Which of 10 crystals of space group P3m1 has an elastic constant C12 of 35 GPa, within 4 GPa? We calculated the elastic constant C12 with PET-MAD-S 1.6 in UPET, one candidate at a time. We list below the mean nearest-neighbour distance of each candidate. The values come from earlier calculations.

| candidate | mean nearest-neighbour distance (Å) |
|---|---|
| Al2SbP | 2.46 |
| Sc3Al3Ga2N8 | 1.95 |
| Hg4TeS3 | 2.60 |
| Al3SbAsN | 2.23 |
| Zn2CdTe2Se | 2.59 |
| Al2SbP3 | 2.40 |
| Si2Ge2SnC | 2.19 |
| SiSnPb | 2.70 |
| Si4GeSnC2 | 2.06 |
| Ta2Nb3VN6 | 2.19 |

We guided the choice by a trend seen in earlier results for crystals of space group P3m1. Those with a larger mean nearest-neighbour distance mostly show a lower elastic constant C12. The first candidate is Al2SbP3. Its elastic constant C12 is 47 GPa. The result exceeds the target. Al2SbP, with its larger mean nearest-neighbour distance of 2.46 Å, gives 43 GPa. The linear estimate for the mean nearest-neighbour distance is 2.58 Å. Among those left, Zn2CdTe2Se is closest, at 2.59 Å. Its value is 29 GPa. The search ends here with no result. The mean nearest-neighbour distance sought lies between 2.46 Å and 2.59 Å, as follows from the computed values and the search rule. None of the uncomputed candidates falls in this window. The closest result remains that of Zn2CdTe2Se, at 29 GPa, against a target of 35 GPa.